Candidates: 10 crystals of four elements. Target effective hole mass: 0.585 mₑ, within 0.050 mₑ. Method: LDA in GPAW 26.7.0, one candidate at a time. All crystal structures come from an earlier relaxation with PBEsol.

Earlier calculations give the band gap of each candidate:

| candidate | band gap (eV) |
|---|---|
| ZrSiGe4N8 (R3m) | 1.9 |
| GePbSeS (Pmc2_1) | 0.7 |
| ZrHfPb2O6 (P4mm) | 2.1 |
| Si2GeSnO8 (P-1) | 2.4 |
| NaCNO (R3m) | 4.2 |
| KLiNb2Se4 (P-3m1) | 0.6 |
| Li2AlGaTe4 (I-4) | 1.7 |
| RbTiCuN2 (P-4m2) | 0.8 |
| Ga2In2AsP3 (Amm2) | 0.5 |
| Al2Ga2AsP3 (Amm2) | 1.3 |

The choice is guided by earlier results for crystals of four elements. There, a larger band gap usually means a larger effective hole mass.

Candidate one is Li2AlGaTe4. Result: 0.373 mₑ.

Too low. ZrHfPb2O6, with a larger band gap of 2.1 eV, comes next. It yields 0.561 mₑ.

This crystal fits the requirement. No further candidates are needed.